The formation energy of Hf3AlN (Cmcm) as a function of share of Hf replaced by Zr

For Hf3AlN (Cmcm), the task is to locate the share of Hf replaced by Zr that gives a formation energy of -1.0415 eV/atom, with a tolerance of 0.0020 eV/atom. The runs are done with PET-OMAD-S in UPET 0.3.1. The calculations can only be run at the following settings: 0, 33.3, 66.7, 83.3 and 100 %.

The first run, at 100 %, gives -1.0850 eV/atom. Since the first run, made at the end of the range, gave a value that was too low, every setting that could raise it lies on the same side. We take 83.3 % next and find -1.0766 eV/atom.

The linear estimate from the last two runs is about 14 %. The nearest available setting is 0 %, and there the value is -1.0407 eV/atom. With this value inside the tolerance, the search is complete after three runs.